**Choice of biaxial strain in the (001) plane for a target volume per atom of ScInSiGeO7 (P1)**

Target: a volume per atom of 12.19 Å³ for ScInSiGeO7 (P1), within 0.01 Å³. The biaxial strain in the (001) plane is varied, and each run is calculated with r2SCAN in VASP. Runs can be made at -1, -0.5, 0, +0.5 and +1 % and at no other settings.

A first run at 0 % gives 12.29 Å³. The result so far is too high. The search continues on the side indicated by the fact that stretching a crystal usually gives it more volume, with −0.5 % giving 12.23 Å³. By linear estimate from the last two runs, the target lies at about −0.83 %. The run at −1 %, the nearest setting available, gives 12.17 Å³. With the target of 12.19 Å³ falling between the results for the neighbouring settings −1 % and −0.5 %, and neither within tolerance, the search ends without a match. The best available setting is −1 %, giving 12.17 Å³. The target would be reached at about −0.83 % on a straight line between the two.